## Selecting from crystals that contain tin by maximum zone-centre phonon frequency without LO shift

The task is to find, among 10 crystals that contain tin, a crystal whose maximum zone-centre phonon frequency without LO shift is 274 cm⁻¹, to within 20 cm⁻¹. Each candidate is calculated in turn with PBE in CP2K. The following table shows the mean nearest-neighbour distance of the candidates, as found in earlier calculations.

| candidate | structure | mean nearest-neighbour distance (Å) |
|---|---|---|
| CsSnBr3 | cubic perovskite | 3.2202 |
| SrSnO3 | cubic perovskite | 2.2415 |
| TaGeSnC | Pmm2 | 2.2565 |
| SnPb6Se7 | R-3 | 3.0793 |
| BaCaSn2O6 | P4/mmm | 2.2341 |
| GeSn3Pb2 | Imm2 | 2.8554 |
| GeSn | wurtzite | 2.6915 |
| Ni3Sn | Fm-3m | 2.5841 |
| Ti3Sn | Fm-3m | 2.8689 |
| Ge7Sn | P3m1 | 2.5264 |

Among crystals that contain tin, earlier results show a general pattern: where the mean nearest-neighbour distance is larger, the maximum zone-centre phonon frequency without LO shift is mostly lower. This helps guide the search. Our first choice is SnPb6Se7, and its maximum zone-centre phonon frequency without LO shift turns out to be 128 cm⁻¹. Below the target: a smaller mean nearest-neighbour distance is needed, and Ti3Sn, at 2.8689 Å, gives 233 cm⁻¹. A linear estimate from the two most recent results suggests a mean nearest-neighbour distance of roughly 2.7867 Å. The closest candidate left is GeSn3Pb2, at 2.8554 Å, which yields 180 cm⁻¹. Contrary to the rule of thumb, GeSn3Pb2 takes us further from the target. This shows that the mean nearest-neighbour distance is not the only thing that matters, and we go on. As the value falls short of the target, a crystal with a smaller mean nearest-neighbour distance is chosen next. This is GeSn, at 2.6915 Å, and the result is 223 cm⁻¹. Joining the last two results with a straight line points to a mean nearest-neighbour distance near 2.4971 Å. The closest remaining candidate is Ge7Sn, at 2.5264 Å, which yields 264 cm⁻¹. Since the result lies within the tolerance of the target, this is the crystal we were searching for.